### Finding a crystal with a set minimum direct gap among crystals of three elements

Among 10 crystals of three elements, one with a minimum direct gap of 0.6 eV is sought. The tolerance is 0.1 eV. Candidates are calculated one after another with WC in SIESTA 5.4.2. The crystal structures had been relaxed with PBEsol before these calculations. The table below lists the known mean atomic mass of each candidate.

| candidate | structure | mean atomic mass (u) |
|---|---|---|
| TiSiO4 | C2 | 23 |
| LiNbO3 | C2/c | 30 |
| BaTiO3 | Amm2 | 47 |
| AlBiO3 | R3c | 57 |
| LaNbO4 | P-4m2 | 49 |
| YAlSe3 | Imma | 71 |
| Ti2N2O | Cmc2_1 | 28 |
| KAlO2 | Fd-3m | 25 |
| Si4GeSn | Cm | 51 |
| AlIn5P6 | P-4m2 | 66 |

Among crystals of three elements, a higher mean atomic mass mostly goes with a smaller minimum direct gap. The search uses this to pick candidates. A first calculation for AlIn5P6 yields a minimum direct gap of 1.0 eV. The value is above the target. The next candidate should have a higher mean atomic mass. YAlSe3 has 71 u, and it gives 0.6 eV. This value is close enough to the target. No further crystal is checked.